A crystal with a chosen effective hole mass among crystals that contain gallium

This entry searches 15 crystals that contain gallium for an effective hole mass of 1.360 mₑ within 0.030 mₑ, calculating one candidate at a time by r2SCAN in GPAW. Before these calculations I relaxed the crystal structures with a different method, PBEsol.

The following table collects the minimum direct gaps of the candidates, taken from earlier calculations.

```
candidate,structure,minimum direct gap (eV)
AlGa2InAs4,Pm,1.036
GaAlP2,R3m,2.357
Al2GaIn3P6,P3m1,1.245
GaAgTe2,I-42d,0.751
AlGaSe3,Pmn2_1,1.055
Ga2CdS4,spinel,2.141
AlGa2Sb3,I-4m2,0.839
NbGaC2,P6_3mc,1.235
GaIn3P4,Pmm2,1.254
Ga2O3,R-3c,3.698
MgGaInTe4,I-4,1.692
CaGaInTe4,I-4,1.095
Ga3In2N5,C2,1.106
Ga4SbAsP2,Pmm2,0.826
GaAlN2,R3m,3.357
```

Among crystals that contain gallium, a larger minimum direct gap has mostly gone with a larger effective hole mass in earlier results. I let this guide which candidate to try. Beginning with NbGaC2, I get 0.662 mₑ. The value falls short of the target. Next comes Ga2O3, with a larger minimum direct gap of 3.698 eV, and it gives 1.368 mₑ. This crystal meets the target of 1.360 mₑ, so the search ends here.